The aim is to find the biaxial strain in the (111) plane at which the Fermi velocity of NbRh3 (Cu3Au type) reaches 5.693 ×10⁵ m/s, within 0.010 ×10⁵ m/s. This is determined by calculations with r2SCAN+SOC in the unnamed plane-wave code. Calculations are available only at the following settings: -3, -2, -1 and 0 %.

The search begins at 0 %, where the result is 5.453 ×10⁵ m/s.

With the first run placed at the limit of the range and its value below the target, the choice of direction is fixed. The workflow proceeds to -1 %, for which the result is 5.551 ×10⁵ m/s.

On a linear estimate from the last two runs, the target lies near -2.4 %. The closest setting available is -2 %, and the result there is 5.632 ×10⁵ m/s.

The straight line through the two latest results crosses the target at about -2.8 %. Accordingly, the next run is made at -3 %, the closest available setting. It gives 5.694 ×10⁵ m/s.

This value agrees with the target of 5.693 ×10⁵ m/s within the tolerance, so no further run is required.